### Dependence of the mean nearest-neighbour distance of TaNbN2 (P-6m2) on thickness of a film with (11-20) faces

The question is at which thickness of a film with (11-20) faces the mean nearest-neighbour distance of TaNbN2 (P-6m2) comes to 2.1194 Å to within 0.0030 Å. It is answered by calculations with PET-OMat-S in UPET 0.3.1. Calculations can be carried out at the following settings only: 5.9, 7.4, 8.9 and 10.3 Å.

At 8.9 Å the first result is 2.1339 Å. This is too high. As the direction is not yet known, a second run is made at 10.3 Å, giving 2.1455 Å.

Since the last step increased the distance to the target, the search turns to the other side, at 7.4 Å, where the result is 2.1180 Å. With this result inside the tolerance, the search is concluded.